# Tuning the band gap of TaNbV2O10 (Pm) through the biaxial strain in the (100) plane

At which biaxial strain in the (100) plane does the band gap of TaNbV2O10 (Pm) reach 1.41 eV, within 0.01 eV? Calculations with WC in SIESTA are used to find out. Prior to the calculations, each structure was relaxed using PBE. Calculations are available only at -0.5, 0, +0.5 and +1 %.

A first calculation at 0 % yields 1.44 eV. Since the value is too high and one run cannot indicate the direction, +0.5 % is tried next and gives 1.41 eV. This is within the tolerance, and the search ends.